The task is to find the strain along [0001] under uniaxial stress that gives Mg2Cd3Te5 (R3m) a uniaxial stress of −0.814 GPa, to within 0.100 GPa. The uniaxial stress is calculated with r2SCAN in VASP 6.6.1. Only the settings -2, -1, +1 and +2 % can be computed.

The first run, at −1 %, gives −0.499 GPa.

The value so far is too high. It is known that more stretching needs more tensile stress. The next setting is therefore −2 %, on the side this points to. It gives −0.989 GPa.

The results for −2 % and −1 % enclose the target of −0.814 GPa. These two settings are adjacent among those available. Neither is close enough to the target. The better of the pair is −2 %, at −0.989 GPa. A straight line through both results crosses the target at roughly −1.6 %.